### ZrFe6Ge6 (P6/mmm): the biaxial strain in the (11-20) plane required for a specified maximum atomic spin moment

We searched for the biaxial strain in the (11-20) plane that brought the maximum atomic spin moment of ZrFe6Ge6 (P6/mmm) to 2.54 μB, within 0.01 μB, using r2SCAN calculations performed with VASP 6.6.1. The grid of settings comprised -2.4, -1.2, 0, +1.2 and +2.4 % only.

The search began at 0 %, where the value was 2.52 μB.

A second run was needed to determine the direction, because the value was too low. At -2.4 % it gave 2.43 μB.

The change was in the wrong direction. Moving to the other side, to +1.2 %, gave 2.58 μB.

No available setting reproduced the target of 2.54 μB within the tolerance. It lay between the results for the neighbouring settings 0 % and +1.2 %. The better of these was 0 %, with 2.52 μB, and a straight line through both results crossed the target at approximately +0.4 %.